# Finding a match for a specified electron affinity among films with (110) faces

We searched among 11 films with (110) faces for one with an electron affinity of 4.6 eV, within 0.1 eV, calculating the electron affinity with PBEsol+D3 in SIESTA for one candidate at a time. For each candidate, the mean nearest-neighbour distance obtained in earlier calculations is given in the table below.

```
candidate,crystal structure,film,mean nearest-neighbour distance (Å)
ZnO(110),zinc blende,6.4 Å,1.9064
CdTe(110),zinc blende,13.8 Å,2.7704
Sn2IF3(110),Cmcm,12.2 Å,2.3831
AlAs(110),zinc blende,16.2 Å,2.4528
In2Ge2O7(110),C2/m,5.3 Å,1.8491
GaCuSe2(110),I-42d,5.9 Å,2.3805
ZnS(110),zinc blende,5.8 Å,2.2863
RbCl(110),CsCl type,16.5 Å,3.3339
Zn2CdO3(110),Cmc2_1,10.1 Å,1.9689
RbI(110),CsCl type,15.4 Å,3.7519
ZnF2(110),rutile,10.2 Å,1.9820
```

For films with (110) faces, a larger mean nearest-neighbour distance has mostly been found alongside a smaller electron affinity in earlier results, which informed the order in which candidates were examined. The initial calculation, for Zn2CdO3(110), gives 4.9 eV. As the value lies above the target, the search continued with ZnF2(110), which has a larger mean nearest-neighbour distance of 1.9820 Å and gives 4.6 eV. Its value matches the target of 4.6 eV within the tolerance, so this is the crystal that was sought.